Dependence of the mean nearest-neighbour distance of YSb (rock salt) on the thickness of a film with (001) faces

This section determines the thickness of a film with (001) faces that brings the mean nearest-neighbour distance of YSb (rock salt) to 3.0109 Å, to within 0.0010 Å, using PBEsol as implemented in VASP. Calculations are available only at the settings 9.2, 12.2, 15.3 and 18.3 Å.

The initial run is made at 12.2 Å and gives 3.0210 Å. This is too high. A single run does not show which way the setting should move, so a second run is made at 15.3 Å. It gives 3.0221 Å. Since the previous step led away from the target, the next setting, 9.2 Å, lies on the opposite side. The result is 3.0113 Å. The result falls within the tolerance, which ends the search after three runs.